Using PET-OMat-S in UPET 0.3.1, we calculate the density of ZnS (wurtzite) at several values of the biaxial strain in the (11-20) plane until it reaches 4.110 g/cm³, within 0.008 g/cm³. Here the available settings are -3.6, -2.4, -1.2 and 0 %, and results exist for no others.

We begin at 0 % and obtain 4.000 g/cm³. As the value we have is too low, we use the fact that stretching a crystal usually lowers its density to decide where to go next. This points to -2.4 %, for which the calculation gives 4.115 g/cm³.

Since this lies within the tolerance of the target value, we stop here, having made two runs in total. By interpolation between the runs, the exact target of 4.110 g/cm³ corresponds to about -2.30 %.